# A search of crystals that contain sodium by minimum direct gap

I used PBE in VASP to find which of 10 crystals that contain sodium reaches a minimum direct gap of 3.405 eV. The tolerance was 0.100 eV, and each run covered one candidate. The geometries come from an earlier relaxation with PBEsol. That is not the method behind the values here.

Below is the mean atomic mass of each candidate, known before the search.

```
candidate,structure,mean atomic mass (u)
NaLi7O4,Cm,11.3
Na2HgO2,I4/mmm,55.7
Na2TeO3,Pma2,36.9
NaNb2CuO6,R3,36.8
NaLiNb2O6,R3,31.2
NaLiTa2O6,R32,48.8
NaAsF4,Cmmm,29.0
NaGaSe2,I4/mcm,62.7
NaAgCl2,Amm2,50.4
NaLaCd4P4,P2/m,73.5
```

I went by a trend seen in earlier results for crystals that contain sodium. Those with a higher mean atomic mass mostly have a smaller minimum direct gap. The search began with NaLiNb2O6. That gives 3.166 eV. The value is too low. Next came NaAsF4, with a lower mean atomic mass of 29.0 u. That gives 3.370 eV. That settles it, after two runs in total.